Finding a crystal with a given longitudinal speed of sound among crystals that contain sodium

Here is the question. Which of these 11 crystals that contain sodium has a longitudinal speed of sound of 2.7 km/s, within 0.1 km/s? We calculate the longitudinal speed of sound one candidate at a time, with PBEsol in VASP 6.6.1.

First, the known values. Earlier calculations give each candidate's mean nearest-neighbour distance, as listed here.

<table>
<tr><th>candidate</th><th>mean nearest-neighbour distance (Å)</th></tr>
<tr><td>K3NaTeSeO6 (P3)</td><td>2.082</td></tr>
<tr><td>Na2ZnSnO4 (C2/m)</td><td>2.166</td></tr>
<tr><td>Na2NbVO6 (Fm-3m)</td><td>2.041</td></tr>
<tr><td>NaF (rock salt)</td><td>2.314</td></tr>
<tr><td>CsNa3I4 (Pm-3m)</td><td>3.451</td></tr>
<tr><td>NaLiN2O6 (R-3)</td><td>1.461</td></tr>
<tr><td>NaCrS2 (P-3m1)</td><td>2.510</td></tr>
<tr><td>Na3LiBr4 (Pm-3m)</td><td>2.912</td></tr>
<tr><td>Na4H3Cl (Pm-3m)</td><td>2.581</td></tr>
<tr><td>NaLi3Br4 (Pm-3m)</td><td>2.785</td></tr>
<tr><td>Na3PN2O6 (Imm2)</td><td>1.611</td></tr>
</table>

We can lean on earlier results for crystals that contain sodium. In those, the longitudinal speed of sound is mostly lower where the mean nearest-neighbour distance is larger. So we pick candidates with that in mind.

The search begins with NaCrS2. Its longitudinal speed of sound is 5.9 km/s. Above target. We go to CsNa3I4, with its larger mean nearest-neighbour distance of 3.451 Å, and get 2.5 km/s. Too low. We move to Na3LiBr4, whose mean nearest-neighbour distance is smaller at 2.912 Å. That gives 3.5 km/s. Look at the window first. By our rule and the results, the mean nearest-neighbour distance we want sits between 2.912 Å and 3.451 Å. Now look at what is left to try. Nothing untried lands between those two values. The nearest result came from CsNa3I4, with 2.5 km/s.